# Biaxial strain in the (001) plane required for a target volume per atom in W2MoSi6 (C2/m)

The biaxial strain in the (001) plane at which the volume per atom of W2MoSi6 (C2/m) reaches 13.415 Å³, within 0.030 Å³, is sought by calculations with PET-MAD-S 1.6 in UPET. No settings other than -0.75, 0, +0.75 and +1.5 % can be used for runs.

The initial calculation is performed at −0.75 % and yields 13.168 Å³. Because stretching a crystal usually gives it more volume, and the value so far is too low, the search was moved to +0.75 %. A value of 13.473 Å³ was found.

The results at −0.75 % and +0.75 % bracket the target. A run at 0 % is therefore made and yields 13.316 Å³. The search ends without a setting being found. The results for 0 % and +0.75 %, which are neighbours among the available settings, enclose 13.415 Å³, yet both lie outside the tolerance. +0.75 % comes closest, at 13.473 Å³. By linear interpolation, 13.415 Å³ would be reached at about +0.47 %.